Target for this search: a formation energy of -1.33 eV/atom, within 0.09 eV/atom, among 10 crystals of space group Pm. The candidates are calculated one by one with PBEsol in Quantum ESPRESSO 7.5.

The mean atomic mass of each candidate, known beforehand, is given in the table below.

```
candidate     mean atomic mass (u)
ZnCd2Te3                     112.2
LaScInBiO6                    60.4
Al2Ga2SbN3                    44.6
YAl6GaN8                      27.0
NaNbO3                        32.8
Ba2TeSeO6                     57.7
Al2GaN3                       27.6
GaInSbN                       80.1
NiAu2PdSi4                    83.9
NiPd2PtSiGe3                  89.1
```

Previous results for crystals of space group Pm point to a common tendency, namely that a higher mean atomic mass mostly accompanies a higher formation energy. This informs the choice.

The first calculation, for Al2Ga2SbN3, yielded -0.59 eV/atom. As the value is too high, the search moved to a lower mean atomic mass, choosing Al2GaN3 (27.6 u). The calculation gave -1.18 eV/atom. Too high. Following the rule of thumb, YAl6GaN8 was chosen next for its lower mean atomic mass of 27.0 u, and it gave -1.30 eV/atom. The result matches the target of -1.33 eV/atom, so this is the crystal that was looked for. The search took three runs.